At which strain along [111] under uniaxial stress does the phonon-limited electron mobility at 300 K across the stress of AlAs (zinc blende) reach 483 cm²/(V s), within 3 cm²/(V s)? We answer this with PBEsol calculations in Quantum ESPRESSO. Mobilities combine HSE06 bands (VASP) with GGA electron–phonon couplings (Quantum ESPRESSO). Runs can be performed at -1, -0.5, 0, +0.5 and +1 %, but not at any intermediate setting.

A first run at 0 % gives 462 cm²/(V s).

This is too low, and one run does not show which way to go, so we try -1 %, which gives 485 cm²/(V s).

The result falls within the tolerance, and no further runs are needed.